# AlGa2SbAs2 (P3m1): the biaxial strain in the (10-10) plane required for a given density

What biaxial strain in the (10-10) plane brings the density of AlGa2SbAs2 (P3m1) to 4.714 g/cm³, within 0.010 g/cm³? This was settled by calculations with PBEsol, using VASP 6.6.1. Only 0, +1, +2 and +3 % are available as settings for these runs.

First, a run at 0 % was made, giving 4.903 g/cm³. So far the value is too high. The next setting, +1 %, was picked on the side indicated by the fact that stretching a crystal usually lowers its density, and it gave 4.840 g/cm³. A linear estimate from the last two runs puts the target at about +3.0 %, so the nearest setting available, +3 %, was used next. It gave 4.709 g/cm³. The target of 4.714 g/cm³ is met within the tolerance, so no further runs were needed.

Below, each of the runs is listed in the order in which it was done.

| strain (%) | density (g/cm³) |
|---|---|
| 0 | 4.903 |
| 1 | 4.840 |
| 3 | 4.709 |